### A search of sheets that contain zirconium for a specified ionisation energy

Using r2SCAN+D3(BJ) in the unnamed plane-wave code, we compute the ionisation energy of 13 sheets that contain zirconium one by one until a candidate reaches 5.943 eV within 0.040 eV.

The following table collects the mean nearest-neighbour distance of each candidate as obtained in earlier calculations.

| candidate | form | mean nearest-neighbour distance (Å) |
|---|---|---|
| ZrSeS | 2 layers | 2.605 |
| ZrSnS4 | single layer | 2.557 |
| ZrHfS4 | 2 layers | 2.545 |
| ZrHfTeS3 | single layer | 2.601 |
| Zr2HfSe6 | 3 layers | 2.673 |
| Zr3Hf2S10 | single layer | 2.552 |
| ZrHf2Se4S2 | single layer | 2.600 |
| ZrS3 | single layer | 2.337 |
| ZrHf2TiS8 | 2 layers | 2.496 |
| ZrHf2Te2S4 | single layer | 2.617 |
| Zr2TiSnN4Cl4 | 2 layers | 2.199 |
| ZrHfSn2S8 | 2 layers | 2.540 |
| Zr2Hf3SeS9 | 2 layers | 2.553 |

The choice of candidates follows a trend seen in earlier results for sheets that contain zirconium. In these, a larger mean nearest-neighbour distance usually comes with a lower ionisation energy.

ZrHf2TiS8 comes first, with a calculated ionisation energy of 6.558 eV.

Since the result is too high, the next candidate has a larger mean nearest-neighbour distance. Zr2HfSe6 (2.673 Å) gives 5.925 eV.

The crystal thus meets the target of 5.943 eV, and no further candidate is needed.